## Searching crystals that contain silicon for a wanted density

The target was a density of 5.0 g/cm³, within 0.1 g/cm³. The candidates were 10 crystals that contain silicon. I calculated one at a time, with SCAN+rVV10 in VASP 6.6.1. For guidance I used the mean atomic mass, which is known for all of them:

```
candidate            mean atomic mass (u)
HfSi5N8 (I-4)                       30.78
AlSiCN (P3m1)                       20.27
Al2InSi3C3N3 (P31m)                 27.59
ScSiSe3 (P-31m)                     61.99
ScSiS3 (P-31m)                      33.84
TiSi2 (Fddd)                        34.68
CdSiP2 (I-42d)                      50.61
TiTaSi4 (F222)                      56.86
SiTe2 (CdI2 type)                   94.43
ScSiTe3 (P-31m)                     91.17
```

The choice follows a trend seen for crystals that contain silicon: where the mean atomic mass is higher, the density is mostly higher too. The first candidate was CdSiP2. Its density came out at 4.0 g/cm³. Too low. Next was ScSiSe3, with a higher mean atomic mass of 61.99 u. The result was 4.2 g/cm³. The result was below the target. So I went to a higher mean atomic mass and chose ScSiTe3 (91.17 u). That gave 5.0 g/cm³. That matches 5.0 g/cm³ within the tolerance. This is the one. It took three runs.